### Matching a target minimum direct gap within a set of crystals of four elements

Sought: which of 13 crystals of four elements has a minimum direct gap of 6.11 eV, within 0.10 eV. The minimum direct gap is calculated with PBE0@PBE in GPAW, one candidate at a time. The crystal structures had been relaxed with a different method, PBEsol, before these calculations. For guidance, the already known mean atomic mass of every candidate is tabulated below.

```
candidate   structure  mean atomic mass (u)
Rb2TaNbO6        Pmm2                  54.1
SrSn2PbO6      P4/mmm                  62.8
NaPCO             R3m                  20.5
LaTlAsCl          R3m                 113.4
SrHfC3N6           R3                  35.1
MgZn6HgS8        P3m1                  54.6
Mg2ZnHgTe4         Cm                 103.1
Ca6AsPN2       P4/mmm                  37.4
CsKMgTe2        P-4m2                  90.3
BaZrGa2O6      P4/mmm                  46.4
K2BrClO6           Cm                  29.0
Li2AlInSe4        I-4                  58.9
Li2TaNbO6         R-3                  38.4
```

Previous results for crystals of four elements indicate that a higher mean atomic mass mostly comes with a smaller minimum direct gap. Candidates were chosen with this in mind.

A first calculation, for Li2TaNbO6, gives 5.59 eV. Since the last value falls short of the target, a candidate with a lower mean atomic mass is chosen. K2BrClO6 (29.0 u) gives 6.12 eV. With this, a crystal matching the target of 6.11 eV is identified. The search ends here.